We seek, among 12 crystals that contain arsenic, one with a band gap of 0.489 eV (tolerance 0.040 eV). Candidates are calculated one by one with PBE+SOC in GPAW 26.7.0. The geometries used here come from relaxations with PBEsol.

The candidates are listed below with their mean atomic mass, which is known beforehand.

```json
[
  {"candidate": "InBAsP", "structure": "Pmm2", "mean atomic mass (u)": 57.88},
  {"candidate": "GaAlAs2", "structure": "P-4m2", "mean atomic mass (u)": 61.64},
  {"candidate": "AlGa2As3", "structure": "Cc", "mean atomic mass (u)": 65.20},
  {"candidate": "GaInAsP", "structure": "P3m1", "mean atomic mass (u)": 72.61},
  {"candidate": "AlInAs2", "structure": "R3m", "mean atomic mass (u)": 72.91},
  {"candidate": "NbMoAs2", "structure": "P-6m2", "mean atomic mass (u)": 84.67},
  {"candidate": "BaCd2As2", "structure": "P-3m1", "mean atomic mass (u)": 102.40},
  {"candidate": "GaAlAs2", "structure": "Pmn2_1", "mean atomic mass (u)": 61.64},
  {"candidate": "Ga3AsP2", "structure": "Imm2", "mean atomic mass (u)": 57.67},
  {"candidate": "In2SbAs", "structure": "R3m", "mean atomic mass (u)": 106.58},
  {"candidate": "Al3SbAs2", "structure": "P3m1", "mean atomic mass (u)": 58.76},
  {"candidate": "Ga2InAs3", "structure": "I-4m2", "mean atomic mass (u)": 79.84}
]
```

Earlier results for crystals that contain arsenic show that those with a higher mean atomic mass mostly have a smaller band gap. This guides the choice.

We begin with GaAlAs2 (P-4m2), which gives 1.065 eV. Too high. We therefore take NbMoAs2, whose mean atomic mass is higher (84.67 u), and obtain 0.000 eV. A linear estimate from the last two results gives a mean atomic mass of roughly 74.10 u. The closest remaining candidate is AlInAs2, at 72.91 u, which gives 0.465 eV. That matches the target within the tolerance, and the search is complete after three runs.